## Setting pressure so that ScBP2 (P-3m1) has the wanted density

PBEsol calculations in GPAW 26.7.0 are used to find the pressure at which ScBP2 (P-3m1) has a density of 3.52 g/cm³, to within 0.01 g/cm³. The available settings are 0, 2.5, 5 and 7.5 GPa, and no runs can be made at other values.

First run at 0 GPa: 3.32 g/cm³. Current value: too low. It is known that pressure raises the density. This points to 2.5 GPa as the next setting, and it gives 3.39 g/cm³.

On a straight line through the last two runs, the target falls at about 7.1 GPa. The run at 7.5 GPa, closest to that, gives 3.52 g/cm³. That lies close enough to the target of 3.52 g/cm³, and the search stops here after three runs.

All runs described above are listed below in the order in which they were made.

```
pressure (GPa)  density (g/cm³)
0                          3.32
2.5                        3.39
7.5                        3.52
```